### Setting the strain along [001] under uniaxial stress for a target minimum direct gap in GaN (zinc blende)

For GaN (zinc blende), the goal is a minimum direct gap of 1.41 eV, with a tolerance of 0.01 eV. The setting to vary is the strain along [001] under uniaxial stress, and each run is a PBE calculation in CP2K. The available runs cover 0, +0.75, +1.5 and +2.25 % and nothing in between.

A first run at 0 % returns 1.45 eV. The search began at one boundary of the settings, where the value proved too high. Moving to the only side left, it tries +0.75 % and finds 1.41 eV. This result falls inside the tolerance, and the search stops here.